### Searching over the biaxial strain in the (100) plane for a target density in Cd3Te2Se (C222)

The task is to find the biaxial strain in the (100) plane at which Cd3Te2Se (C222) has a density of 6.297 g/cm³, within 0.010 g/cm³. The calculations are carried out with MACE-MPA-0 in MACE. Calculations can only be run at the following settings: -4.5, -3, -1.5 and 0 %.

At -1.5 %, the first calculation gives 6.218 g/cm³. At this stage the value is too low. We know that stretching a crystal usually lowers its density, so we move to -4.5 % and obtain 6.366 g/cm³. From a straight line through the two most recent points, the target lies near -3.1 %. At -3 %, the nearest available setting, the result is 6.296 g/cm³. This is within the tolerance, so the search stops here.